The task is to find the pressure at which Au (fcc) has a volume per atom of 16.659 Å³, to within 0.030 Å³. The answer is sought through PBEsol calculations in VASP. The available runs are limited to the settings 0, 2, 4 and 6 GPa.

The search begins at 2 GPa, which gives 16.817 Å³. The value so far is too high. Since pressure lowers the volume per atom, the next setting is 6 GPa, which gives 16.482 Å³. Drawing a straight line through the two latest results gives roughly 3.9 GPa. The run is made at 4 GPa, the nearest available, and returns 16.644 Å³. The result meets the target within the tolerance, and the search stops here, after three runs.